Adjustment of thickness of a film with (100) faces to obtain a prescribed density of states near the Fermi level for MnAlGe (P4/nmm)

It is to be determined at which thickness of a film with (100) faces the density of states near the Fermi level of MnAlGe (P4/nmm) reaches 0.56 states/eV per atom, within 0.02 states/eV per atom. This is answered by calculations with LDA in CP2K. The geometries are those obtained from an earlier relaxation with PBEsol. No setting other than 3.8, 5.8, 7.7 and 9.6 Å can be used in a run.

The search is started at 7.7 Å, where 0.63 states/eV per atom is found. The result is too high, and one run does not show which way the setting should be changed. A second run is therefore made at 3.8 Å, giving 0.87 states/eV per atom.

The direction of the last step was incorrect. A run in the opposite direction, at 9.6 Å, gives 0.56 states/eV per atom. The target is met at 9.6 Å, where the value is 0.56 states/eV per atom. The search required three runs.

The runs are summarized in the following table in chronological order.

| thickness (Å) | DOS within 0.2 eV of the Fermi level (states/eV per atom) |
|---|---|
| 7.7 | 0.63 |
| 3.8 | 0.87 |
| 9.6 | 0.56 |